Screening films that contain calcium for a given work function

The aim is to find which of 11 films that contain calcium has a work function of 2.81 eV, within 0.06 eV. The work function is calculated for one candidate at a time with PBE in GPAW. Values of the mean nearest-neighbour distance from earlier calculations are available for the candidates and are summarised below.

```
candidate	crystal structure	film	mean nearest-neighbour distance (Å)
SrCaGe4(11-20)	–	8 Å, Ca at the surface	2.781
CaGa3Si(100)	I4mm	9.0 Å	2.676
CaLi2Si(110)	P4/mmm	7.5 Å	2.761
CaCo2Ge2(101)	I4/mmm	11.1 Å	2.407
CaMg(11-20)	–	7 Å, Ca at the surface	3.316
Ca2As(100)	I4/mmm	9.2 Å	2.969
BaCaCdPd(010)	–	8 Å, Ba at the surface	2.899
CaLiMg2(11-20)	–	7 Å, Li at the surface	3.257
SrCaSi4(11-20)	–	8 Å, Sr at the surface	2.651
CaV2As2(11-20)	P-3m1	5.9 Å	2.493
CaGa2GeTe(11-20)	P6_3mc	6.4 Å	2.668
```

Earlier results for films that contain calcium show that those with a larger mean nearest-neighbour distance mostly have a smaller work function. This was used to guide the choice.

SrCaGe4(11-20) is calculated first. Its work function is 3.99 eV. The result is too high, so a crystal with a larger mean nearest-neighbour distance is chosen next: CaMg(11-20), with 3.316 Å. It gives 2.62 eV. A straight line through the last two results puts the target at a mean nearest-neighbour distance of about 3.242 Å. Of the crystals left, CaLiMg2(11-20) comes nearest, at 3.257 Å, and gives 3.25 eV. Based on the results and the rule used to guide the search, the crystal sought should have a mean nearest-neighbour distance between 3.257 Å and 3.316 Å. None of the remaining candidates falls within these limits, so the search was stopped. The nearest value came from CaMg(11-20) (2.62 eV).